Question: at which pressure does the lattice parameter a of Ni (fcc) reach 3.427 Å, within 0.003 Å? Calculations with PBEsol in SIESTA are used to answer it. Only the following settings can be checked: 0, 3, 6 and 12 GPa.

First, at 0 GPa: 3.469 Å.
At this stage the value is too high. Given that pressure usually shortens the lattice parameters, 6 GPa is the setting to try. It returns 3.429 Å.
The result meets the target (3.427 Å) within tolerance. Search complete.